At which biaxial strain in its plane does the band gap of Tl2ICl (single layer) reach 2.38 eV? A deviation of 0.02 eV is allowed. The runs use PBE in VASP. The settings at which a calculation may be performed are restricted to 0, +1.5, +3 and +6 %.

Start at +3 %. The result is 2.49 eV. Too high so far. One point cannot show the trend. The next run is at +6 %, and it gives 2.67 eV. A linear estimate from the last two runs points to about +1.2 %. The run at +1.5 % is the nearest possible. Its value is 2.38 eV. The value is close enough to the target. No further runs are needed.